## Looking through crystals of space group P4/mmm for the right maximum zone-centre phonon frequency without LO shift

We have 13 crystals of space group P4/mmm and want one whose maximum zone-centre phonon frequency without LO shift is 900.8 cm⁻¹, give or take 20.0 cm⁻¹. The maximum zone-centre phonon frequency without LO shift is calculated with PBE in Quantum ESPRESSO 7.5, one candidate at a time.

We already have the mean nearest-neighbour distance for all candidates from earlier work, as follows.

| candidate | mean nearest-neighbour distance (Å) |
|---|---|
| Na5ICl4 | 2.955 |
| SrCaF4 | 2.438 |
| PtW | 2.738 |
| Al2NiRu | 2.560 |
| HgPd | 2.892 |
| LiAgO | 2.101 |
| AgHgO | 2.292 |
| MgZnO2 | 2.144 |
| Li2TaNbO6 | 2.132 |
| TiGa | 2.810 |
| NiAuSi4 | 2.424 |
| CdPbCl4 | 2.919 |
| NiCu2Ag | 2.630 |

Among crystals of space group P4/mmm, a larger mean nearest-neighbour distance has mostly gone with a lower maximum zone-centre phonon frequency without LO shift in earlier results, so that is our guide here.

The first candidate is Na5ICl4, and it gives 237.3 cm⁻¹. That is too low, so we moved to a crystal with a smaller mean nearest-neighbour distance: Li2TaNbO6, at 2.132 Å. It gives 888.4 cm⁻¹. With 888.4 cm⁻¹, Li2TaNbO6 meets the target, and the search ends after two runs.